**The thickness of a hydrogen-capped film with (001) faces at which Si (diamond) reaches a target electron affinity**

Calculations with HSE06@PBE in GPAW were used to find the thickness of a hydrogen-capped film with (001) faces at which Si (diamond) has an electron affinity of 3.58 eV, within 0.03 eV. Structural relaxation was carried out earlier with a separate method, PBEsol. Runs can be performed at 4.1, 8.2, 12.2 and 16.3 Å, and at no other setting.

The starting point was 4.1 Å, which gave 3.15 eV.
At the end of the range, the first run fell short of the target. This leaves only settings on one side as candidates. We therefore turn to 8.2 Å. It gives 3.37 eV.
The last step went the right way but not far enough, so the next run was at 12.2 Å, further on. It gave 3.59 eV.
This meets the tolerance. In total, the search required three runs.